Finding the pressure at which ScAl2BiO6 (I-42m) reaches a target density

Using VASP with LDA, we search for the pressure that gives ScAl2BiO6 (I-42m) a density of 6.943 g/cm³, accepting any result within 0.010 g/cm³ of this value. Only the settings 0, 2.5, 5, 7.5 and 10 GPa are admissible in the runs, which means that the search proceeds over these values alone.

The first run, at 0 GPa, gives 6.862 g/cm³. As the current result is too low and pressure raises the density, the search continues on the side this indicates, with 5 GPa. That run gives 7.013 g/cm³. A straight line through the last two runs reaches the target at about 2.7 GPa. The nearest available setting is 2.5 GPa, and there the calculation gives 6.939 g/cm³. This lies within the tolerance around the target of 6.943 g/cm³, so the search ends here after three runs.